# A prescribed minimum direct gap for SiGe (Pmna) and the shear strain between [100] and [010] required to reach it

For SiGe (Pmna), the shear strain between [100] and [010] is sought at which the minimum direct gap amounts to 0.51 eV, with a tolerance of 0.01 eV. Calculations with PBE in CP2K serve to find it. The settings open to calculation are restricted to 0, +1.5, +3 and +4.5 %.

The search is begun at 0 %, where 0.58 eV is obtained.

The first run was made at the outermost setting available, and the value it gave lies above the target. Only settings on one side therefore remain, and the next run is made at +3 %, which gives 0.51 eV. With this result the target of 0.51 eV is reached within the tolerance, and the search is ended.